Setting the density of Ta4Al11Ni (C222) through the choice of biaxial strain in the (001) plane

The aim is the biaxial strain in the (001) plane that brings the density of Ta4Al11Ni (C222) to 7.08 g/cm³, within 0.02 g/cm³. Calculations with SevenNet-0 in SevenNet answer this. Runs exist for -2, -1, 0, +1 and +2 % and for no other setting.

The first run, at +2 %, gives 6.99 g/cm³. The result is too low. It is known that stretching a crystal usually lowers its density, which points to 0 %. The run at 0 % gives 7.15 g/cm³. A linear estimate from the last two runs puts the target at about +0.9 %. The nearest setting available is +1 %, which gives 7.07 g/cm³. The target of 7.08 g/cm³ is thus met within tolerance, after three runs.